Which of 14 crystals that contain cadmium has an effective electron mass of 0.080 mₑ, within 0.010 mₑ? The effective electron mass is calculated with GLLB-SC in GPAW 26.7.0, one candidate at a time. All crystal structures had been relaxed with PBE before these calculations. From earlier calculations, each candidate has a known minimum direct gap:

```
candidate   structure  minimum direct gap (eV)
ZnCdHgTe3          Cm                     0.55
MgCd2HgTe4         Cm                     1.30
BeCd2TeSe2       P3m1                     1.76
ZnCdTe2           R3m                     1.19
Zn5CdSe3S3       P3m1                     2.14
Cd2SeSO8         Amm2                     4.56
MgCdS2           R-3m                     3.01
Zn2Cd2SeS3       P3m1                     2.15
Cd6Te3Se2S         Cm                     0.91
ZnCdSeS          Pmm2                     1.86
CdPbSe2           R3m                     2.51
Zn3CdO4            Cm                     1.66
Cd4PTe2Br        Pmm2                     0.94
Zn3CdSe4         Pmm2                     1.76
```

The choice is guided by earlier results for crystals that contain cadmium: where the minimum direct gap is larger, the effective electron mass is mostly larger too. First up: BeCd2TeSe2, with an effective electron mass of 0.132 mₑ. Too high. Turning to a smaller minimum direct gap, the next candidate is MgCd2HgTe4 (1.30 eV), which gives 0.096 mₑ. Drawing a straight line through the last two points suggests a minimum direct gap of roughly 1.10 eV, so ZnCdTe2 (1.19 eV) is next. It gives 0.082 mₑ. This crystal is the one sought, matching 0.080 mₑ. The search ends after three runs.